Tuning the density of states near the Fermi level of MnAl2Co (P4/mmm) by biaxial strain in the (001) plane

Runs with PW91 in VASP determine at which biaxial strain in the (001) plane the density of states near the Fermi level of MnAl2Co (P4/mmm) comes to 0.61 states/eV per atom, within 0.01 states/eV per atom. No settings other than -2.4, -1.2, 0, +1.2 and +2.4 % are available for runs.

Starting at 0 % gives 0.66 states/eV per atom. Too high, with no direction known from one run. A second run at −1.2 % yields 0.71 states/eV per atom. Taking the last two runs as a straight line, the target falls at about +1.2 %. The closest setting available, +1.2 %, yields 0.63 states/eV per atom. The step moved toward the target but fell short. At +2.4 % the result is 0.61 states/eV per atom. The result is within the tolerance, and the search stops.